## A target longitudinal speed of sound among crystals of space group I4/mmm

Candidates: 12 crystals of space group I4/mmm. Target longitudinal speed of sound: 3.80 km/s, within 0.20 km/s. Method: PET-OMAD-S in UPET 0.3.1, one candidate at a time. Below, each candidate appears with its known mean atomic mass.

<table>
<tr><th>candidate</th><th>mean atomic mass (u)</th></tr>
<tr><td>Cs2Cd2Br5Cl</td><td>92.56</td></tr>
<tr><td>KCu2Se2</td><td>64.83</td></tr>
<tr><td>CaCu2Si2</td><td>44.67</td></tr>
<tr><td>Au3Pt5</td><td>195.79</td></tr>
<tr><td>Hf3Pt4</td><td>187.97</td></tr>
<tr><td>Zr2TiC3</td><td>44.39</td></tr>
<tr><td>Zr2TiN3</td><td>45.39</td></tr>
<tr><td>TaNb2C3</td><td>67.13</td></tr>
<tr><td>Ge</td><td>72.63</td></tr>
<tr><td>Be2Pd3</td><td>67.46</td></tr>
<tr><td>CuAuSn</td><td>126.41</td></tr>
<tr><td>BaRh2P2</td><td>81.02</td></tr>
</table>

For crystals of space group I4/mmm, mean atomic mass and longitudinal speed of sound tend to move in opposite directions. Earlier results show a higher mean atomic mass mostly paired with a lower longitudinal speed of sound. This steers the choice.

The search starts with Zr2TiN3. The result is 7.87 km/s. Too high. Au3Pt5, with a higher mean atomic mass of 195.79 u, comes next. It yields 3.70 km/s. The result matches 3.80 km/s. This crystal is the answer.